Screening crystals of space group P-42m for a target bulk modulus

We search 8 crystals of space group P-42m for a bulk modulus of 25 GPa, within 3 GPa. One candidate is calculated at a time, with PBE in the unnamed code.

The table lists the volume per atom of each candidate from earlier calculations.

| candidate | volume per atom (Å³) |
|---|---|
| Ga2HgS4 | 23.6 |
| ZnCd2Sb2P4 | 26.0 |
| Li6WSnS8 | 28.1 |
| In2HgS4 | 27.0 |
| GeSnC14 | 7.7 |
| Li6WSiS8 | 27.3 |
| Si14GeC | 19.1 |
| Zn2CdSb2P4 | 25.1 |

For crystals of space group P-42m, earlier results link the two properties. Those with a larger volume per atom mostly have a lower bulk modulus. The next candidate is chosen on this basis.

The first candidate is Zn2CdSb2P4. Its bulk modulus comes out as 53 GPa.

This is too high. So a crystal with a larger volume per atom is next: Li6WSiS8, with 27.3 Å³. It gives 10 GPa.

Too low. We pick a candidate with a smaller volume per atom, ZnCd2Sb2P4 (26.0 Å³). The result is 52 GPa.

Too high. We pick a candidate with a larger volume per atom, In2HgS4 (27.0 Å³). The result is 31 GPa.

No crystal was found. The volume per atom of the wanted crystal is expected to lie between 27.0 Å³ and 27.3 Å³, given the results and the rule that guided the search. None of the remaining candidates falls there. The nearest value came from In2HgS4: 31 GPa. The search used four runs in total.